### Matching a target electron affinity within films that contain aluminium

Task: among 14 films that contain aluminium, find one with an electron affinity of 3.80 eV, within 0.10 eV. Method: PBEsol. Program: VASP. One candidate per run.

Earlier calculations give the band gap of each candidate. The table lists them.

| candidate | crystal structure | film | band gap (eV) |
|---|---|---|---|
| Sc2Al3N5(001) | – | 10 Å, Sc at the surface | 0.298 |
| AlP(10-10) | wurtzite | 6.7 Å | 1.737 |
| InAlN2(11-20) | R3m | 4.9 Å | 0.520 |
| Al4PN3(11-20) | P3m1 | 6.5 Å | 1.421 |
| ScAlN2(110) | P4/mmm | 6.4 Å | 1.276 |
| AlGa4As5(11-20) | R3m | 8.0 Å | 0.925 |
| Al2GaAs2P(010) | Imm2 | 5.9 Å | 0.359 |
| AlIn2P2N(11-20) | P3m1 | 3.8 Å | 1.827 |
| GaAlSb2(11-20) | R3m | 8.7 Å | 0.585 |
| AlGa2AsP2(010) | Imm2 | 5.9 Å | 0.196 |
| TaAlO4(001) | C2/m | 18.5 Å | 3.772 |
| AlGa2As2P(010) | Imm2 | 7.9 Å | 0.968 |
| Al3AsP2(100) | Imm2 | 3.9 Å | 2.090 |
| LiAlO2(001) | P4_12_12 | 6.3 Å | 3.835 |

Guide for the search: in earlier results for films that contain aluminium, the electron affinity is mostly smaller where the band gap is larger. Run 1 is for TaAlO4(001). It gives 3.13 eV. Too low. So the next candidate has a smaller band gap. This is Al3AsP2(100), at 2.090 eV. Result: 3.81 eV. This crystal meets the target. The search is complete.